Hunting for a particular surface energy among films with (001) faces that contain niobium

Among 11 films with (001) faces that contain niobium, is there one whose surface energy comes to 2.546 J/m², within 0.070 J/m²? The surface energy of each candidate is worked out in turn, using PBE in GPAW 26.7.0. Here are the candidates alongside their mean nearest-neighbour distance, as found in earlier calculations.

| candidate | crystal structure | film | mean nearest-neighbour distance (Å) |
|---|---|---|---|
| NbNO(001) | P2_1/c | 5.1 Å | 1.89 |
| Nb(001) | bcc | 6.6 Å | 2.77 |
| YNbO4(001) | P2/c | 8.0 Å | 1.94 |
| NbC(001) | rock salt | 9.0 Å | 2.14 |
| TaNb2C3(001) | Immm | 19.0 Å | 2.20 |
| Nb3N5(001) | Cmcm | 15.5 Å | 1.96 |
| NbW(001) | P2_1/m | 15.9 Å | 2.72 |
| NbV2Si6(001) | C222 | 6.5 Å | 2.52 |
| NbPS(001) | Immm | 6.0 Å | 2.45 |
| NbW2Si6(001) | C2/m | 9.0 Å | 2.54 |
| Ti2NbN3(001) | I4/mmm | 19.4 Å | 2.11 |

The choice is guided by what earlier results show for films with (001) faces that contain niobium: those with a larger mean nearest-neighbour distance mostly also have a higher surface energy.

For NbPS(001), the first crystal calculated, the surface energy is 1.323 J/m².

The result falls short, pointing to a crystal with a larger mean nearest-neighbour distance. We take Nb(001), at 2.77 Å, and obtain 2.586 J/m².

That settles it: this is the crystal that meets the target of 2.546 J/m².